You wanted to know at which biaxial strain in the (001) plane YNiC2 (Amm2) has a volume per atom of 11.99 Å³, to within 0.02 Å³. I ran LAK in VASP at several settings to find out. Runs are possible at -3, -2, -1 and 0 % and at no setting in between.

First I tried 0 % and got 12.49 Å³. With the current value too high, and given that stretching a crystal usually gives it more volume, the sensible next step was -2 %. It produced 12.16 Å³.

From a linear estimate through the last two runs, the target should be at about -3.0 %. At -3 %, the nearest available setting, the result was 12.00 Å³. That was close enough, so the search ended after three runs.